Calculations with PBEsol in VASP tell us at which biaxial strain in the (100) plane the density of Al4GaInN6 (Cm) equals 4.68 g/cm³ within 0.01 g/cm³. Only the settings -1.6, -0.8, 0, +0.8 and +1.6 % are available for a run, and the search stays within them.

Starting at 0 %, we find 4.59 g/cm³.

So far the value is too low. We know that stretching a crystal usually lowers its density. This points to -1.6 % as the next setting, and it yields 4.68 g/cm³.

The result falls within the tolerance, which completes the search.